This search asks which of 11 crystals of space group P-4m2 that contain oxygen has a lattice parameter a of 3.58 Å to within 0.01 Å. Candidates are calculated one by one with AM05, using VASP.

The known mean atomic mass of each candidate is given in the following table.

```
candidate,mean atomic mass (u)
NbGaO4,38
HfSn3O8,55
HfTi3O8,38
LuTaO4,70
LuNbO4,55
YNbO4,41
LaNbO4,49
NbInO4,45
HfV3O8,38
NbAlO4,31
Zr3HfO8,48
```

For crystals of space group P-4m2 that contain oxygen, earlier results suggest that the mean atomic mass and the lattice parameter a tend to rise together. That helps in choosing which candidate to try.

1. The search begins with YNbO4. Its calculated lattice parameter a is 3.56 Å.
2. Since the value is too low, we move to Zr3HfO8, which has a higher mean atomic mass (48 u). The result is 3.58 Å.

So this is the crystal that matches the target of 3.58 Å, and the search ends.